For SiGeO4 (C2), the biaxial strain in the (001) plane is sought at which its minimum direct gap comes to 4.26 eV, within 0.01 eV, by means of PBE calculations performed with the unnamed code. Calculations are available only at -3.6, -2.4, -1.2 and 0 %, so the answer can be given only in terms of these settings.

Starting at 0 %, the first run returns 4.19 eV. The opening run used a setting at the limit of the range, and its value turned out to be too low. This left only one side of the range open, so the search moved on to -2.4 %, where the value was 4.26 eV. With this value inside the tolerance, the search is complete, having taken two runs in total.